**Search among crystals of space group Cc for a given band gap**

Using LDA in VASP, the band gap is calculated for candidates from 12 crystals of space group Cc in turn until one lies within 0.200 eV of 3.625 eV.

The table lists the mean nearest-neighbour distance of each candidate, taken from earlier calculations.

| candidate | mean nearest-neighbour distance (Å) |
|---|---|
| Ga2Se3 | 2.37 |
| Li2SO3 | 1.66 |
| MgCd2Se3 | 2.57 |
| SiGeN2O | 1.69 |
| HfSnO4 | 1.91 |
| Pd4Ge2SnPb | 2.55 |
| Li2TeO3 | 1.91 |
| Li2SiGeO5 | 1.70 |
| In2Te3 | 2.75 |
| Li2SeO3 | 1.79 |
| GaIn2P3 | 2.40 |
| Ga2BP3 | 2.09 |

The candidates are crystals of space group Cc. For such crystals of space group Cc, earlier results link a larger mean nearest-neighbour distance with a smaller band gap in most cases. The choice relies on this link.

1. For the first candidate, Li2TeO3, the band gap comes out as 2.621 eV.
2. The result is too low, so the next candidate has a smaller mean nearest-neighbour distance: SiGeN2O, at 1.69 Å. It gives 3.961 eV.
3. On a linear estimate, the target corresponds to a mean nearest-neighbour distance of about 1.75 Å. Among the candidates not yet tried, Li2SeO3 is closest with 1.79 Å. Its result is 3.571 eV.

The value falls inside the tolerance. This is the crystal the search was for.